# Band gap of Zn4CdSe4S (Imm2) as a function of shear strain between [001] and [100]

The question here is at which shear strain between [001] and [100] the band gap of Zn4CdSe4S (Imm2) comes within 0.005 eV of 1.151 eV. I answered it with PBEsol calculations in VASP. Calculations are possible at 0, +1.2, +2.4 and +3.6 % only, and at no other setting.

A first calculation at +3.6 % gives 1.055 eV.

The first run was at an extreme setting and gave a value that was too low. Only settings on one side of it remain, so I continued with +2.4 %, which gives 1.092 eV.

Drawing a straight line through the last two points puts the target at about +0.5 %. At 0 %, the closest available setting, the result is 1.151 eV.

That result lies close enough to the target of 1.151 eV, and the search stops after three runs.